**Search among crystals that contain zirconium for a given formation energy**

The question is which of 11 crystals that contain zirconium has a formation energy of -0.9899 eV/atom, within 0.0300 eV/atom. I calculate the formation energy with rVV10 in VASP, one candidate at a time.

The mean atomic mass of each candidate is known in advance, as listed here.

| candidate | structure | mean atomic mass (u) |
|---|---|---|
| ZrTe2 | Pa-3 | 115 |
| ZrSn3Te8 | P-3m1 | 122 |
| Zr2TeSe2S | P3m1 | 83 |
| ZrSn3Se8 | P-3m1 | 90 |
| ZrTi2VSe8 | P-3m1 | 72 |
| ZrSeS | Cm | 67 |
| ZrSn3S8 | P-3m1 | 59 |
| ZrHf3Se12 | Cm | 98 |
| Zr2Se3S | P-3m1 | 75 |
| ZrPt3Se4S4 | P2/m | 93 |
| ZrTe | Pnma | 109 |

I picked the candidate using earlier results for crystals that contain zirconium, where the formation energy is mostly higher when the mean atomic mass is higher. The first calculation, for ZrTe, gives a formation energy of -0.7776 eV/atom. Above the target, so next comes ZrHf3Se12, whose mean atomic mass is lower at 98 u. It gives -0.9733 eV/atom. This is the crystal I was looking for, so the search ends here.